This report follows a search among 14 crystals that contain germanium. The target is a maximum zone-centre phonon frequency without LO shift of 512.8 cm⁻¹ within 10.0 cm⁻¹, and we calculate each candidate with r2SCAN in VASP.

The following table collects the mean nearest-neighbour distance of the candidates from earlier calculations.

| candidate | mean nearest-neighbour distance (Å) |
|---|---|
| WSiGe (P3_212) | 2.61 |
| Ru2SiGe (Heusler) | 2.57 |
| SiGe (Ama2) | 2.38 |
| LaGe2 (P6/mmm) | 2.81 |
| CdGeAs2 (I-42d) | 2.50 |
| Ge3Sn (P3m1) | 2.52 |
| SiGe (Pmma) | 2.39 |
| Mg2Ge (P4/nmm) | 2.70 |
| HfSiGe2 (P-4m2) | 2.48 |
| Ge2SeS (P4/mmm) | 2.76 |
| Ge3Sn (Cmcm) | 2.50 |
| NbGe (zinc blende) | 2.52 |
| TiGeO3 (cubic perovskite) | 2.09 |
| BaMgGe (half-Heusler) | 3.18 |

The choice follows a trend from earlier results for crystals that contain germanium: where the mean nearest-neighbour distance is larger, the maximum zone-centre phonon frequency without LO shift is mostly lower. The search begins with Ru2SiGe. Its maximum zone-centre phonon frequency without LO shift is 271.3 cm⁻¹. Too low. We therefore turn to SiGe (Ama2), whose mean nearest-neighbour distance is smaller at 2.38 Å, and obtain 477.5 cm⁻¹. We are below the target and move to a smaller mean nearest-neighbour distance: TiGeO3, at 2.09 Å, yields 582.7 cm⁻¹. This report ends the search with no match. The results and the search rule narrow the mean nearest-neighbour distance of the wanted crystal to a range from 2.09 Å to 2.38 Å. The candidates we have not yet tried all lie outside that range. Of the results we have, SiGe (Ama2)'s 477.5 cm⁻¹ comes closest.